For TaWMoS6 (single layer), which biaxial strain in its plane gives a work function of 6.015 eV, to within 0.004 eV? Calculations with rev-vdW-DF2, run in Quantum ESPRESSO, will tell us. The geometries come from an earlier relaxation with r2SCAN. Calculations are possible at -1.2, 0, +1.2 and +2.4 %, but not at any setting in between.

We start at 0 %, which gives 5.953 eV. The result is below the target. To find which way to go, we make a second run at +2.4 %, which gives 6.018 eV. This is within the tolerance, so the search stops here. An interpolation between the runs suggests that the value would be exactly 6.015 eV at roughly +2.29 %.